**Search over share of Si replaced by B for a target lattice parameter c of Si3Ge2 (C2/m)**

For Si3Ge2 (C2/m), the share of Si replaced by B is varied until the lattice parameter c is within 0.010 Å of 9.825 Å. All runs use GFN1-xTB in tblite 0.8.0. The data set contains runs at 0, 5.56, 8.33 and 16.67 % and at no other settings.

Run 1: 8.33 %, result 9.701 Å. Too low. To find the direction, the next run is made at 0 %, giving 9.831 Å.

The result matches 9.825 Å within the tolerance. The search ends after two runs. Interpolation between runs places exactly 9.825 Å at about 0.38 %.